Volume per atom of SnSiO4 (Pmma) as a function of pressure

At which pressure does the volume per atom of SnSiO4 (Pmma) come to 22.1 Å³, within 0.1 Å³? Runs with r2SCAN in VASP 6.6.1 were made to find out. Only the settings 0, 1.5, 3, 4.5 and 6 GPa were available for the runs.

The run at 6 GPa came first and gave 21.1 Å³.

With the value so far too low, the search moved to the side indicated by the physics, because pressure lowers the volume per atom. The run at 3 GPa gave 21.6 Å³.

A straight line through the last two runs reached the target at about 0.0 GPa. The nearest setting available, 0 GPa, gave 22.1 Å³.

This was close enough to 22.1 Å³, and the search was closed after three runs.